**A screen of crystals of space group R-3m for a chosen maximum zone-centre phonon frequency without LO shift**

Among 9 crystals of space group R-3m, the workflow searches for one with a maximum zone-centre phonon frequency without LO shift of 342.0 cm⁻¹ within 10.0 cm⁻¹. The maximum zone-centre phonon frequency without LO shift is obtained from SevenNet-l3i5 calculations in SevenNet 0.13.0, one candidate at a time.

Previous calculations have determined the volume per atom of each candidate. These values are collected in the table below.

| candidate | volume per atom (Å³) |
|---|---|
| Al2SbP | 19.591 |
| LiScF4 | 11.446 |
| Co2Ni2RuSi10 | 13.435 |
| CaPbF4 | 15.959 |
| Hf4VC5 | 11.843 |
| CoPtSi4 | 14.234 |
| CoNiGe4 | 14.956 |
| InAuSe2 | 22.883 |
| TiCu | 14.932 |

In earlier results for crystals of space group R-3m, the maximum zone-centre phonon frequency without LO shift mostly falls as the volume per atom rises, so that a larger volume per atom goes with a lower maximum zone-centre phonon frequency without LO shift. The candidates are chosen accordingly.

The search begins with Co2Ni2RuSi10, which gives 431.4 cm⁻¹. Since the value is too high, a candidate with a larger volume per atom is chosen next. This is TiCu, whose volume per atom is 14.932 Å³, and its result is 171.9 cm⁻¹. By a straight line through the two latest results, the target lies near a volume per atom of 13.951 Å³. So next is CoPtSi4, at 14.234 Å³: 380.1 cm⁻¹. With the results at hand and the rule that steered the search, a suitable crystal would have a volume per atom somewhere between 14.234 Å³ and 14.932 Å³. Among the candidates not yet tried, none lies in that range, and the search is closed after three runs. For reference, the closest value found was 380.1 cm⁻¹, obtained for CoPtSi4.